## The pressure at which Zn2PH (P-6m2) attains a given mean nearest-neighbour distance

The pressure is sought at which Zn2PH (P-6m2) has a mean nearest-neighbour distance of 2.28 Å, within 0.01 Å, using calculations with r2SCAN in GPAW 26.7.0. No settings other than 0, 2, 4 and 6 GPa were accessible to the calculations.

At 0 GPa, the first run yields 2.30 Å. The value so far is too high. Since pressure usually brings the atoms closer together, the next setting is 2 GPa, which gives 2.28 Å. This lies within the tolerance, and the search ends after two runs.